Solving for biaxial strain in the (001) plane: the mean nearest-neighbour distance of PtSn4 (Ccce)

At which biaxial strain in the (001) plane does the mean nearest-neighbour distance of PtSn4 (Ccce) reach 2.759 Å, within 0.001 Å? LDA calculations in Quantum ESPRESSO 7.5 answer this. Only -3.6, -2.4, -1.2 and 0 % are available as settings for the runs.

The search begins at 0 %, which gives 2.766 Å. The current result is too high. We use the fact that stretching a crystal usually moves its atoms apart and choose −2.4 % as the next setting. This run gives 2.750 Å. The last two runs, joined by a straight line, reach the target near −1.1 %. The run at −1.2 %, the nearest setting, returns 2.760 Å. This matches the target 2.759 Å within the tolerance, so no further run is needed. The search uses three runs.